The strain along [1-100] under uniaxial stress at which HfS2 (CdI2 type) attains a given electronic permittivity

For HfS2 (CdI2 type), the aim is an electronic permittivity of 9.171, within 0.030, by adjusting the strain along [1-100] under uniaxial stress. Each run is calculated with PBE+D3(BJ) in the unnamed code. No settings other than -2, -1, 0, +1 and +2 % were accessible to the calculations.

At 0 %, the first run yields 9.042. Since the value is too low and one run leaves the direction open, the next run is at +2 %, giving 8.831. By a linear estimate from the last two runs, the target lies at about -1.2 %. The nearest setting, -1 %, yields 9.181. This lies within the tolerance, and the search ends after three runs.